## Searching crystals of space group R3m for a given lattice thermal conductivity at 300 K

I look among 10 crystals of space group R3m for one with a lattice thermal conductivity at 300 K of 32 W/(m K), within 1 W/(m K). Each candidate is calculated separately with PBEsol in VASP. From earlier calculations I already know the Debye temperature of every candidate:

<table>
<tr><th>candidate</th><th>elastic Debye temperature (K)</th></tr>
<tr><td>Al4As3P</td><td>408.97</td></tr>
<tr><td>AlGaSbAs</td><td>294.32</td></tr>
<tr><td>InSiP</td><td>358.57</td></tr>
<tr><td>AlTlAsP</td><td>269.70</td></tr>
<tr><td>GaAl3As4</td><td>366.25</td></tr>
<tr><td>Mg2ZnCd2Te5</td><td>175.64</td></tr>
<tr><td>Al4AsP3</td><td>483.63</td></tr>
<tr><td>AlInP2</td><td>374.73</td></tr>
<tr><td>AlInAs2</td><td>292.69</td></tr>
<tr><td>AlIn4As5</td><td>255.39</td></tr>
</table>

I choose the candidates using a trend from earlier results: among crystals of space group R3m, the lattice thermal conductivity at 300 K is mostly higher where the Debye temperature is higher.

I start with Al4As3P. The calculation gives 47 W/(m K). Since the value is too high, I move to AlGaSbAs, whose Debye temperature is lower at 294.32 K. The result is 23 W/(m K). From a linear estimate through the last two results, I expect the target near a Debye temperature of 337.31 K. The closest remaining candidate is InSiP, at 358.57 K. It yields 32 W/(m K). With this result I have found the crystal I was looking for.